**Screening of crystals of three elements for a specified longitudinal speed of sound**

Among 11 crystals of three elements, a crystal with a longitudinal speed of sound of 3.53 km/s, within 0.20 km/s, was sought by calculating the longitudinal speed of sound of one candidate after another with revPBE+D3(BJ) in SIESTA. The candidates and their volume per atom, as known from earlier calculations, are set out below.

| candidate | structure | volume per atom (Å³) |
|---|---|---|
| In4As3P | P-43m | 27.81 |
| In4SbP3 | P-43m | 27.74 |
| Rb2ICl | P4/mmm | 36.64 |
| ZnSiN2 | P3m1 | 10.38 |
| In4AsP3 | P-43m | 26.31 |
| H4NF | P6_3mc | 10.21 |
| ZnSiN2 | R3m | 10.42 |
| Zn3Se2S | I-4m2 | 21.94 |
| Mg3Se2S | I-4m2 | 24.86 |
| ZnGeN2 | P3m1 | 11.77 |
| ZnSnN2 | P3m1 | 13.84 |

For crystals of three elements, earlier calculations indicate that the longitudinal speed of sound is mostly lower where the volume per atom is larger. The search made use of this.

A calculation for H4NF, the first candidate, yields 6.26 km/s. As the value is above the target, Mg3Se2S is chosen next for its larger volume per atom of 24.86 Å³, and it gives 4.89 km/s. This is too high, so a crystal with a larger volume per atom is taken next: Rb2ICl, with a volume per atom of 36.64 Å³. It gives 2.70 km/s. The value being too low, the search turns to In4As3P, which has a smaller volume per atom (27.81 Å³). Its calculated value is 4.17 km/s. The search ended without a match. Taken together, the results and the rule that guided the search place the sought crystal at a volume per atom between 27.81 Å³ and 36.64 Å³, yet none of the remaining candidates falls within that interval. The closest value obtained was that of In4As3P, at 4.17 km/s.